Task: find the biaxial strain in the (110) plane at which the volume per atom of ZnAg2SnS4 (I-42m) reaches 22.102 Å³, within 0.030 Å³. Calculations with PBEsol in VASP answer this. Runs are possible only at -1.5, -0.75, 0, +0.75 and +1.5 %.

The first run, at 0 %, gives 22.245 Å³.

So far the result is too high, and stretching a crystal usually gives it more volume. That points to -0.75 %, which gives 22.084 Å³.

With 22.084 Å³, the run at -0.75 % meets the target. This took two runs in all.